Search over share of Os replaced by Fe for a target lattice parameter a in In3Os (P4_2/mnm)

At which share of Os replaced by Fe does the lattice parameter a of In3Os (P4_2/mnm) come to 6.929 Å, within 0.010 Å? Calculations with PBEsol in GPAW are used to answer this. Only the settings 0, 25, 50 and 100 % were available for the runs.

Starting at 0 %, the calculation gives 6.979 Å. Starting at the edge of the range produced a result that was too high. The search therefore continues on the one remaining side with 50 %, for which the calculation gives 6.869 Å. A straight line through the last two runs reaches the target at about 23 %. The nearest available setting is 25 %, which gives 6.927 Å. That result lies close enough to 6.929 Å, so no further run is needed.